This section describes how I searched 12 hafnium vacancies in crystals that contain silicon for a defect formation energy of 3.810 eV (within 0.100 eV), computing the defect formation energy for each candidate in turn with PET-MAD-S 1.6 in UPET.

Earlier calculations provide the outward shift of the neighbours for each candidate, as listed in the following table.

\begin{tabular}{lrrr}
\hline
candidate & crystal structure & defect & mean outward shift of neighbours (Å) \\
\hline
Hf6AlSiC4 & P-6m2 & Hf vacancy (site 1 of 3), cell of 35 atoms & 0.14 \\
HfSi & Pnma & Hf vacancy, cell of 31 atoms & -0.07 \\
HfPdSi & Pnma & Hf vacancy, cell of 23 atoms & -0.02 \\
HfTiSi4 & F222 & Hf vacancy, cell of 35 atoms & -0.10 \\
HfTiSi2 & Pmc2\_1 & Hf vacancy (site 1 of 2), cell of 31 atoms & -0.07 \\
HfSi2 & Cmcm & Hf vacancy, cell of 29 atoms & -0.11 \\
HfTiIr2Si4 & Pm & Hf vacancy, cell of 31 atoms & -0.16 \\
HfPtSi2 & Pmn2\_1 & Hf vacancy, cell of 31 atoms & -0.05 \\
HfTiNb2Si4 & R3m & Hf vacancy, cell of 31 atoms & -0.30 \\
ZrHfSi2 & Pmn2\_1 & Hf vacancy, cell of 31 atoms & -0.06 \\
Hf2V2SiGe & P4mm & Hf vacancy (13-fold site), cell of 23 atoms & -0.02 \\
HfPtSi & Pnma & Hf vacancy, cell of 23 atoms & -0.03 \\
\hline
\end{tabular}

Among hafnium vacancies in crystals that contain silicon, a larger outward shift of the neighbours has mostly gone with a higher defect formation energy in earlier results, and I chose candidates accordingly.

For the first candidate, the Hf vacancy in HfTiNb2Si4, the calculation gives 3.194 eV. To raise the result, I turned to the Hf vacancy in HfTiIr2Si4, which has a larger outward shift of the neighbours of -0.16 Å. Its result is 1.393 eV. The result of the Hf vacancy in HfTiIr2Si4 departs from the expected trend and moves away from the target, so more than the outward shift of the neighbours is involved. The search went on. Since the result falls short of the target, the next candidate has a larger outward shift of the neighbours. I took the Hf vacancy in HfPdSi (-0.02 Å) and obtained 3.765 eV. This crystal is therefore the one I was looking for.